Question: at which pressure does the effective electron mass of F (R-3m) reach 1.288 mₑ, within 0.030 mₑ? Calculations with r2SCAN+D4 in VASP answer it. Relaxation of the structures was done earlier, with HSE06+D3. Runs are available only at 0, 2, 4, 6 and 8 GPa.

Run 1 at 2 GPa gives 1.513 mₑ. That is too high. One run does not show which way to go. A second run is made at 4 GPa. It gives 1.368 mₑ. A straight line through the two latest runs meets the target at about 5.1 GPa. At 6 GPa, the nearest setting, the run gives 1.269 mₑ. This is within the tolerance. The search ends.